We ask at which biaxial strain in the (001) plane the volume per atom of Y2Fe5Ni5 (Amm2) reaches 14.658 Å³, within 0.020 Å³. We answer this with MACE-MPA-0 calculations in MACE 0.3.16. Calculations are available only at 0, +1, +2 and +3 %.

We begin with 0 %, which gives 14.346 Å³. The current result is too low. It is known that stretching a crystal usually gives it more volume. This points to +1 %, which yields 14.499 Å³.

A straight line through the last two runs reaches the target near +2.0 %. The nearest available setting is +2 %. It gives 14.655 Å³. It matches 14.658 Å³ within the tolerance. The search ends after three runs.

The runs described above are collected below in the order performed.

```
strain (%)  volume per atom (Å³)
0                         14.346
1                         14.499
2                         14.655
```